Matching a target shear modulus within crystals that contain gallium

Which of 11 crystals that contain gallium reaches a shear modulus of 45 GPa, within 4 GPa? r2SCAN calculations in the unnamed code test one candidate at a time. The volume per atom of every candidate is known from earlier calculations and listed below.

```
candidate,structure,volume per atom (Å³)
AlGaTeO6,P-42_1m,9.99
ScAl2GaN4,P4/mmm,9.44
AlGaIn4N6,P3m1,14.00
GaInSe3,P6_3/mmc,24.89
GaIn2P3,P3m1,23.91
AlGa2As3,I-4m2,22.80
Ga3InO6,R3,10.35
AlGa3Bi3As,Pmm2,29.54
Ga3InP4,P3m1,21.58
LaGa2Ag3O6,C2/m,13.96
GaAg2BTe4,I-4,27.45
```

Earlier results for crystals that contain gallium show that a larger volume per atom mostly goes with a lower shear modulus, which guides the choice.

The search starts with AlGaTeO6, which gives 129 GPa. The result is too high. Next comes AlGa2As3, whose volume per atom is larger (22.80 Å³). It gives 47 GPa. The result meets the target of 45 GPa, which ends the search with this crystal.